Finding the pressure that sets the volume per atom of AlCo (CsCl type)

Question: at which pressure does the volume per atom of AlCo (CsCl type) reach 11.49 Å³, within 0.03 Å³? We answer this with MEAM calculations in LAMMPS 22 Jul 2025. Only the settings 0, 3, 6 and 9 GPa are available for runs.

Starting point: 0 GPa. This gives 11.69 Å³.
So far the result is too high. From physics, pressure lowers the volume per atom. The next setting is chosen on the side this points to. 3 GPa gives 11.48 Å³.
This matches 11.49 Å³ within the tolerance. No further runs are needed.